Finding the biaxial strain in the (001) plane that gives FeCoB2 (Pmn2_1) the wanted density

For FeCoB2 (Pmn2_1), we search for the biaxial strain in the (001) plane that gives a density of 7.331 g/cm³ within 0.010 g/cm³, calculating each setting with PBEsol in VASP 6.6.1. Keep in mind that calculations are available only at 0, +1, +2 and +3 %, so the answer has to be one of these settings.

We start at +3 % and obtain 7.152 g/cm³. So far the result is too low. Recall that stretching a crystal usually lowers its density. Following that, we try +2 % next and obtain 7.241 g/cm³. From the last two runs, a linear estimate gives roughly +1.0 %. The closest available choice is +1 %, where we find 7.329 g/cm³. The target is met within the tolerance, and the search is complete.